### Which of the crystals of three elements reaches the wanted formation energy

The aim here is to find which of 13 crystals of three elements has a formation energy of -1.903 eV/atom within 0.100 eV/atom, calculating the formation energy with r2SCAN in the unnamed code for one candidate at a time.

The following table gathers the mean nearest-neighbour distance of the candidates, taken from earlier calculations.

\begin{tabular}{lrr}
\hline
candidate & structure & mean nearest-neighbour distance (Å) \\
\hline
TiNbMo2 & Cmmm & 2.7072 \\
InAg6Sn & P-6m2 & 2.9417 \\
Si3Ge4C & R3m & 2.2462 \\
PtIrSi & half-Heusler & 2.4408 \\
TaBiO4 & Cmmm & 2.0390 \\
HfPtSi & Pnma & 2.5570 \\
Ca2In2O5 & I4/mmm & 2.2052 \\
Fe6Ge2B & P-62m & 2.2618 \\
NbFeO4 & P2/c & 1.9191 \\
TbYGa4 & P6/mmm & 2.6706 \\
Ca3VO4 & Pm-3m & 2.3353 \\
Ba2IrO4 & I4/mmm & 2.2135 \\
InBiS2 & P2\_1/m & 2.6507 \\
\hline
\end{tabular}

For crystals of three elements, previous results indicate that the formation energy is mostly higher when the mean nearest-neighbour distance is larger, and the search made use of this. Starting with TiNbMo2, the calculation yields -0.071 eV/atom. To bring the value down, the search moves to a smaller mean nearest-neighbour distance and takes Ca2In2O5 (2.2052 Å), which gives -1.929 eV/atom. The value is close enough to -1.903 eV/atom to identify this crystal as the one sought, after two runs.